The task is to find the pressure at which Ba2ZrTiO6 (Pmm2) has a mean nearest-neighbour distance of 2.134 Å, to within 0.001 Å. Calculations with PBEsol, run in VASP 6.6.1, are used for this. The setting can take only the values 0, 2, 4 and 6 GPa, and each run uses one of these.

A first calculation at 6 GPa gives 2.124 Å.
The current value is too low, and pressure usually brings the atoms closer together. Accordingly, 2 GPa is chosen next. It gives 2.134 Å.
The result lies within the tolerance of the target value, and the search stops after two runs.